# Step by step: setting the band gap of C (diamond) with the volume per atom

At which volume per atom does the band gap of C (diamond) reach 4.35 eV? We allow a tolerance of 0.01 eV and find the answer with r2SCAN+D4 calculations in the unnamed code. Before we look for an answer, keep in mind that calculations can only be run at a fixed set of settings, namely 5.445, 5.672, 5.785, 5.899 and 6.012 Å³.

The first run, at 5.445 Å³, gives 4.46 eV. A value that is too high at an extreme setting narrows the search a good deal: only the settings on one side are left. Following this, we move on to 5.672 Å³. The calculation gives 4.36 eV. This is within the tolerance, so we stop. In total the search needed two runs.